Among 15 crystals that contain aluminium, a crystal is sought whose density is 7.73 g/cm³, within 0.20 g/cm³. Each candidate is calculated in turn with PET-OMat-S, using UPET 0.3.1. The mean atomic mass is already known for each candidate and is listed below.

| candidate | structure | mean atomic mass (u) |
|---|---|---|
| CsSrAl7Ge | P4mm | 48.20 |
| AlRuW | P3m1 | 103.96 |
| Ga3AlN4 | P3m1 | 36.52 |
| AlIn5P6 | P3m1 | 65.58 |
| AlB2PN2 | Cm | 17.93 |
| TiTaAl4Co6 | Pmm2 | 57.53 |
| Al3Ga3Co2Pt2 | Pm | 79.81 |
| Al4Ni | I4/mmm | 33.32 |
| AlIn3SbAsP2 | Pmm2 | 78.76 |
| AlBP2 | P-4m2 | 24.93 |
| BaAlCuH6 | F-43m | 25.99 |
| ScAl2In2N5 | C2/m | 39.86 |
| Sc6Al4GaInN12 | P-1 | 30.43 |
| VAlSiC | R3m | 29.50 |
| AlGa2P3 | I-4m2 | 43.23 |

For crystals that contain aluminium, previous results indicate that the density is mostly higher where the mean atomic mass is higher. Candidates are chosen accordingly.

1. The search begins with Ga3AlN4. Its density is calculated as 5.29 g/cm³.
2. The value lies below the target. The next candidate has a higher mean atomic mass: TiTaAl4Co6, at 57.53 u, which gives 7.66 g/cm³.

This lies within the tolerance of the target, and the crystal is the one looked for. The search ends after two runs.